Finding the share of Ca replaced by Zn that gives CaTe (NiAs type) the wanted density

We want to find the share of Ca replaced by Zn at which CaTe (NiAs type) has a density of 6.097 g/cm³, within 0.200 g/cm³. The runs are done with TM in VASP. Keep in mind that calculations are available only at 0, 50, 83.3 and 100 %, so the answer has to be one of these settings.

A first run at 83.3 % gives 6.471 g/cm³.
Since the result lies above the target and a single run shows no trend, we add a run at 50 %. It gives 5.422 g/cm³.
The search ends without a match. The neighbouring settings 50 % and 83.3 % give results on either side of 6.097 g/cm³, and both fall outside the tolerance. Of the two, 83.3 % comes closest, at 6.471 g/cm³. Interpolating linearly between them puts the target at about 71 %.